The target is an ionisation energy of 5.346 eV for WMoSe4 (single layer), within 0.007 eV, and the variable to adjust is the biaxial strain in its plane. Each run was a calculation with PBEsol in VASP 6.6.1. For this part of the report, the only settings that could be modelled were 0, +1, +2 and +3 %.

The search began with a run at 0 %, giving 5.249 eV.

The first run used the setting at one end of the available range, and the value it gave was too low. This meant that only the settings on one side of it were left to try, so the next run used +2 %, which gave 5.345 eV. Since this is within the tolerance, the search stopped at this point, having taken two runs.